This section describes a search for the pressure that brings the Fermi velocity of HfTiO2 (R-3m) to 4.21 ×10⁵ m/s, with a tolerance of 0.02 ×10⁵ m/s. All runs use PBE in CP2K. The geometries are those obtained from an earlier relaxation with PBEsol. Runs are possible at the following settings only: 0, 5, 10 and 15 GPa.

A first calculation at 0 GPa yields 4.01 ×10⁵ m/s. With the first run made at a limit of the range and its value too low, settings on only one side are left for consideration. 10 GPa is selected next. The result is 4.22 ×10⁵ m/s. At 10 GPa, the calculated value of 4.22 ×10⁵ m/s is sufficiently close to the target, so no further runs are needed.